Selecting from crystals that contain titanium by longitudinal speed of sound

Calculations with PET-OMat-S in UPET, one candidate at a time, look for a longitudinal speed of sound of 9.230 km/s within 0.200 km/s among 11 crystals that contain titanium. Below are the volumes per atom of all candidates, as calculated earlier.

```
candidate      structure  volume per atom (Å³)
Zr2Ti2CN3            R3m                  11.1
Ti4CN3            I4/mmm                   9.8
Ti2PN               R-3m                  12.4
Ti2PdIrSi4            Pm                  14.7
Ti2Si3C5             R3m                  11.6
Ti2NbRu3          P4/mmm                  15.1
Ti2VPt           Heusler                  15.2
TiNiSi      half-Heusler                  14.5
TiAlCoW             Pmmm                  14.2
Ti4Co4NiRu        P4/mmm                  13.0
ZrHfTiN3            P3m1                  11.2
```

Previous results for crystals that contain titanium mostly pair a larger volume per atom with a lower longitudinal speed of sound, and candidates are chosen accordingly.

Candidate 1 is Ti2PN, with a longitudinal speed of sound of 8.373 km/s.

Below the target, so a smaller volume per atom is tried next. Ti2Si3C5, at 11.6 Å³, gives 9.257 km/s.

Close enough to 9.230 km/s, so this is the crystal sought.